Among 9 crystals of space group F-43m, we look for one whose minimum direct gap is 6.9 eV, give or take 0.2 eV, using HSE06 in VASP to calculate one candidate after another. These calculations start from structures that had already been relaxed with PBE. We already have the mean atomic mass of each crystal, as listed here.

| candidate | mean atomic mass (u) |
|---|---|
| CsRbSnCl6 | 61.09 |
| CsRbSnBr6 | 90.72 |
| CsRbSnI6 | 122.05 |
| HfSiO4 | 45.10 |
| GeSnO4 | 42.56 |
| RbNaTiF6 | 30.03 |
| TiGeO4 | 30.75 |
| CsRbTiCl6 | 53.22 |
| BaCaZrTiO6 | 41.25 |

A pattern from earlier results for crystals of space group F-43m helps here: those whose mean atomic mass is higher mostly have a minimum direct gap that is smaller.

The search starts with CsRbTiCl6, whose minimum direct gap turns out to be 3.6 eV.

The result is too low. Aiming higher, we pick a candidate with a lower mean atomic mass, namely RbNaTiF6 with 30.03 u, and obtain 7.0 eV.

That is close enough to the target to end the search, after two runs, with this crystal.